Which of 9 crystals that contain fluorine has an exciton binding energy of 1.106 eV, within 0.050 eV? We calculate the exciton binding energy with G0W0+BSE in VASP 6.6.1, one candidate after another. For the structures, we rely on a prior relaxation with HSE06.

Earlier calculations give the energy of the first bright exciton of each candidate, as the following table lists.

<table>
<tr><th>candidate</th><th>first bright exciton (eV)</th></tr>
<tr><td>Li2SiF6 (P321)</td><td>11.696</td></tr>
<tr><td>RbCdF3 (cubic perovskite)</td><td>6.583</td></tr>
<tr><td>NbTlF8 (Amm2)</td><td>3.471</td></tr>
<tr><td>CsCdF3 (cubic perovskite)</td><td>6.357</td></tr>
<tr><td>VTlF8 (Amm2)</td><td>3.642</td></tr>
<tr><td>Li2SnF6 (P321)</td><td>8.225</td></tr>
<tr><td>TaTlF8 (Amm2)</td><td>3.352</td></tr>
<tr><td>KCdF3 (cubic perovskite)</td><td>6.614</td></tr>
<tr><td>NaCdF3 (cubic perovskite)</td><td>6.249</td></tr>
</table>

The choice follows a trend from earlier results for crystals that contain fluorine: where the energy of the first bright exciton is higher, the exciton binding energy is mostly larger as well.

The first candidate is Li2SiF6, and its exciton binding energy comes out as 2.302 eV.

Since the result is too high, the next candidate has a lower energy of the first bright exciton. We choose CsCdF3 (6.357 eV) and obtain 1.115 eV.

This crystal meets the target of 1.106 eV, and the search stops.